Using GPAW and PBEsol, we sought the biaxial strain in the (001) plane at which the volume per atom of W3MoSi7Ge (Imm2) comes to 13.84 Å³, with a tolerance of 0.04 Å³. No setting other than -1.2, 0, +1.2 and +2.4 % can be run.

Starting at 0 %, we obtain 13.58 Å³. With the value too low and given that stretching a crystal usually gives it more volume, the search continues at +2.4 %: 14.13 Å³. A linear estimate from the last two runs puts the target at about +1.1 %, so we run the closest setting, +1.2 %, and get 13.85 Å³. The target, 13.84 Å³, is met within tolerance, and the search ends.